### Screening crystals of space group Pmm2 for a target maximum zone-centre phonon frequency without LO shift

The task in this entry is to find, among 13 crystals of space group Pmm2, one whose maximum zone-centre phonon frequency without LO shift is 347 cm⁻¹ within 20 cm⁻¹. Each candidate is calculated separately with PET-OMAD-S in UPET.

The mean atomic mass of each candidate is already known and is listed below.

| candidate | mean atomic mass (u) |
|---|---|
| Ti2Al5W | 51.81 |
| Cd2Hg2Te2SeS | 124.03 |
| AgPtW2 | 167.66 |
| GaIn3Sb3N | 99.18 |
| Ta3VW2N6 | 87.13 |
| KScTeS | 60.93 |
| GePbTeS | 109.87 |
| Zr3Ti5Si8 | 46.11 |
| YInSb2N4 | 62.91 |
| BaCaIN | 79.58 |
| Ti3NbSi2C2 | 39.59 |
| YGaSbP | 77.84 |
| Al2GaInSb4 | 90.69 |

Among crystals of space group Pmm2, a higher mean atomic mass has mostly gone with a lower maximum zone-centre phonon frequency without LO shift in earlier results. I let this guide which candidate to try. A first calculation, for Cd2Hg2Te2SeS, gives a maximum zone-centre phonon frequency without LO shift of 266 cm⁻¹. To bring the value up I take GePbTeS, whose mean atomic mass of 109.87 u is lower. It yields 143 cm⁻¹. With GePbTeS the value moved the wrong way, which shows that mean atomic mass is not the only factor. I carry on. To bring the value up I take YInSb2N4, whose mean atomic mass of 62.91 u is lower. It yields 464 cm⁻¹. A linear estimate from the last two results places the target near a mean atomic mass of 80.03 u. The closest remaining candidate is BaCaIN (79.58 u). It gives 415 cm⁻¹. On a straight line through the last two results the target lies at a mean atomic mass of about 102.71 u, so I go to GaIn3Sb3N, which comes nearest among the rest at 99.18 u. It yields 348 cm⁻¹. This is the crystal I was looking for.